# The mean nearest-neighbour distance of Na2O (antifluorite) as a function of share of Na replaced by Li

This section reports on a search for the share of Na replaced by Li at which Na2O (antifluorite) attains a mean nearest-neighbour distance of 2.381 Å, with a tolerance of 0.020 Å. All runs use PBEsol in VASP 6.6.1. Calculations can be carried out only at the following settings: 0, 25, 50, 87.5 and 100 %.

The initial run was made at 50 % and produced 2.233 Å. To determine the direction of change, given that the value is too low, a second run was made at 100 %. It produced 1.986 Å.

A linear estimate from the last two results places the target at about 20 %. The run was made at 25 %, the closest setting available, and yielded 2.321 Å. A straight line through the last two runs reaches the target at about 12 %. The nearest available setting is 0 %, which gave 2.394 Å. This value agrees with the target of 2.381 Å within the tolerance, and the search ends here.